The task is to find the biaxial strain in the (001) plane that puts the band gap of HfO2 (rutile) at 3.904 eV, with a tolerance of 0.001 eV. We calculate with PBEsol, using FLEUR MaX-R8.1. The geometries come from an earlier relaxation with PBE, not from the method used for the values. The available settings are -3, -1.5, 0, +1.5 and +3 %. There are no runs at any other setting.

We start at +1.5 %. That gives 3.714 eV. That is too low, and one run does not tell us which way to go. So a second run at 0 %: it gives 3.800 eV. A linear estimate from the last two runs gives about -1.8 %. The closest available setting is -1.5 %, and it gives 3.904 eV. Inside the tolerance. The search finishes after three runs.